## A target electron affinity among films with (001) faces

Among 8 films with (001) faces, we look for one with an electron affinity of 4.52 eV ± 0.04 eV. Candidates are calculated one by one with PBE in CP2K 2026.2. Structure relaxation had been done beforehand with LDA.

Each candidate's band gap is already available from earlier calculations, as shown here.

```
candidate      crystal structure    film  band gap (eV)
PdAs2(001)                  Pa-3   6.0 Å          0.155
SiO2(001)               P4_12_12   6.9 Å          3.697
MgTi2O5(001)                Cmcm  14.8 Å          2.279
RuP4(001)                    P-1  11.6 Å          0.250
AlGaInN3(001)               P2_1  14.6 Å          1.752
TiO2(001)               I4_1/amd   7.1 Å          1.624
Na4Br2O(001)              I4/mmm   7.3 Å          2.226
AgTcO4(001)               I4_1/a   8.3 Å          1.115
```

Among films with (001) faces, a larger band gap has mostly gone with a smaller electron affinity in earlier results, and the search uses this.

The first candidate is RuP4(001), with an electron affinity of 4.79 eV. The value is too high. Moving to a larger band gap, we take AgTcO4(001), whose band gap is 1.115 eV, and obtain 5.74 eV. The rule of thumb fails for AgTcO4(001), whose result is further from the target. Since the band gap does not tell the whole story, the search continues. Since the value exceeds the target, we pick Na4Br2O(001), with a larger band gap of 2.226 eV. Its result is 2.04 eV. The last two results, joined by a straight line, point to a band gap of roughly 1.481 eV. Among those left, TiO2(001) is closest at 1.624 eV, and its result is 4.52 eV. This is the crystal the search was looking for. It took four runs.